**Setting the lattice parameter a of Si5Ge (I-4m2) by way of the pressure**

We look for the pressure that brings the lattice parameter a of Si5Ge (I-4m2) to 3.8569 Å (tolerance 0.0030 Å), calculating with PBEsol in VASP. Calculations can be done at 0, 1, 2 and 4 GPa and at no other setting.

Run one is at 0 GPa and yields 3.8693 Å. We are too high at the moment. Since pressure usually shortens the lattice parameters, 1 GPa is the sensible next step. It comes out at 3.8554 Å. Good enough. The search is finished.